To find the pressure that brings the band gap of MoS2 (R3m) to 0.35 eV (within 0.02 eV), I ran a series of LDA (VWN) calculations in FLEUR MaX-R8.1. I took the crystal structures from an earlier relaxation with PBE+D3(BJ) and did not relax them again. Keep in mind that I can only compute at 0, 2, 4 and 6 GPa.

First I tried 0 GPa. That gives 0.68 eV. With the first run placed at one end of the range of settings and its result too high, all remaining candidates lie on a single side. Among them, 2 GPa comes next, and it gives 0.54 eV. From a linear estimate on the last two runs, the target should be at about 4.7 GPa. I went with 4 GPa, the nearest option, and it gives 0.43 eV. A straight line through the last two runs reaches the target at about 5.5 GPa. The nearest setting I can use is 6 GPa, which gives 0.34 eV. That meets the target within the tolerance, after four runs.